# Search among crystals that contain phosphorus for a set effective electron mass

Using VASP with mTASK, candidates among 11 crystals that contain phosphorus are calculated one by one until one has an effective electron mass of 0.30 mₑ, within 0.01 mₑ. The crystal structures were relaxed beforehand with r2SCAN. Earlier calculations give the band gap of each candidate:

| candidate | structure | band gap (eV) |
|---|---|---|
| Al3B2As2P3 | R3m | 1.4 |
| HfRhP | half-Heusler | 1.7 |
| CdSnP2 | P-4m2 | 1.0 |
| Al3SbAsP | P3m1 | 1.5 |
| In6SbAsP4 | C222 | 1.1 |
| In3Sb2P | Imm2 | 0.5 |
| Al6SbAs4P | P3m1 | 1.8 |
| AlGa2As2P | P3m1 | 2.2 |
| B3SbAsP | P3m1 | 0.8 |
| CaMg2PN | P4/mmm | 1.7 |
| Al2InAsP2 | I-4m2 | 2.8 |

For crystals that contain phosphorus, earlier results link a larger band gap with a larger effective electron mass in most cases. Candidates are picked with this in mind.

The first calculation, for Al3B2As2P3, gives 0.25 mₑ.

The result is below target. Next comes HfRhP, whose band gap is larger at 1.7 eV, and it gives 0.30 mₑ.

It meets the target of 0.30 mₑ. This is the crystal sought.